Target: a density of 10.11 g/cm³ ± 0.01 g/cm³ for NiPtSiGe (Pm). Setting varied: biaxial strain in the (010) plane. Method: PET-OMat-S, run in UPET. The accessible settings are limited to -2, -1, 0, +1 and +2 %.

A first run at −2 % yields 10.27 g/cm³. The result so far is too high. As stretching a crystal usually lowers its density, the search moves to 0 %, which yields 10.11 g/cm³. This lies within the tolerance of the target, so no further run is needed. Total: two runs.